A search among films with (11-20) faces for a given ionisation energy

We search 11 films with (11-20) faces for an ionisation energy of 4.700 eV. The tolerance is 0.080 eV. Candidates are calculated one after the other with PBE in GPAW.

Earlier calculations give the band gap of each candidate:

<table>
<tr><th>candidate</th><th>crystal structure</th><th>film</th><th>band gap (eV)</th></tr>
<tr><td>CdMoSnO6(11-20)</td><td>P312</td><td>10.7 Å</td><td>1.901</td></tr>
<tr><td>MgSnAs2(11-20)</td><td>R3m</td><td>8.6 Å</td><td>0.563</td></tr>
<tr><td>ZnHgSeS(11-20)</td><td>P3m1</td><td>6.2 Å</td><td>1.628</td></tr>
<tr><td>LiNbS3(11-20)</td><td>R3c</td><td>12.6 Å</td><td>0.931</td></tr>
<tr><td>LaTiTaO6(11-20)</td><td>P312</td><td>10.5 Å</td><td>2.882</td></tr>
<tr><td>MgCdSeS(11-20)</td><td>P3m1</td><td>6.3 Å</td><td>2.259</td></tr>
<tr><td>CrAuO2(11-20)</td><td>R-3m</td><td>6.1 Å</td><td>0.329</td></tr>
<tr><td>GaAlAs2(11-20)</td><td>R3m</td><td>10.1 Å</td><td>0.841</td></tr>
<tr><td>Cd3Hg3Te2S4(11-20)</td><td>–</td><td>7 Å, S at the surface</td><td>0.629</td></tr>
<tr><td>LiBiO3(11-20)</td><td>R-3c</td><td>5.5 Å</td><td>0.330</td></tr>
<tr><td>Ga2SiTe(11-20)</td><td>P3m1</td><td>6.2 Å</td><td>0.561</td></tr>
</table>

Earlier results for films with (11-20) faces show that a larger band gap mostly goes with a higher ionisation energy. This guides the choice.

The first candidate is CdMoSnO6(11-20). Its ionisation energy comes out at 7.395 eV. Since the value is too high, we try LiBiO3(11-20). Its band gap of 0.330 eV is smaller. The result is 6.658 eV. This is too high, so a crystal with a smaller band gap is next: CrAuO2(11-20), with 0.329 eV. It gives 4.340 eV. We report a negative result. Based on the data and the selection rule, the sought crystal should have a band gap from 0.329 eV to 0.330 eV. The remaining candidates all lie outside this interval. CrAuO2(11-20) came closest, with 4.340 eV.